**Matching a wanted elastic constant C11 across crystals of space group P4/mmm**

Which of 8 crystals of space group P4/mmm has an elastic constant C11 of 208.78 GPa, within 7.00 GPa? The elastic constant C11 is calculated with MACE-MPA-0 in MACE, one candidate at a time.

Before the search, the mean nearest-neighbour distance of each candidate is known from previous calculations, as listed below.

| candidate | mean nearest-neighbour distance (Å) |
|---|---|
| Fe2CoRu | 2.498 |
| La2TlCdAg4 | 3.152 |
| V8CN | 2.128 |
| FeNi4Ir2Ge | 2.536 |
| Mg2Cd2SO3 | 2.258 |
| K2TaNbO6 | 2.185 |
| Na2TaBiO6 | 2.175 |
| Li2BiSbS4 | 2.671 |

For crystals of space group P4/mmm, earlier results link mean nearest-neighbour distance and elastic constant C11: where the mean nearest-neighbour distance is larger, the elastic constant C11 is mostly lower. This trend guides the choice. The first candidate is La2TlCdAg4, with an elastic constant C11 of 72.54 GPa. The result is too low. With a smaller mean nearest-neighbour distance of 2.536 Å, FeNi4Ir2Ge is next and gives 353.72 GPa. This is too high, so the next candidate has a larger mean nearest-neighbour distance: Li2BiSbS4, at 2.671 Å. It gives 126.96 GPa. The search ends without a match. From the results so far and the rule that guided the search, the wanted crystal should have a mean nearest-neighbour distance between 2.536 Å and 2.671 Å. None of the untried candidates falls in that range. The closest result is that of Li2BiSbS4, with 126.96 GPa.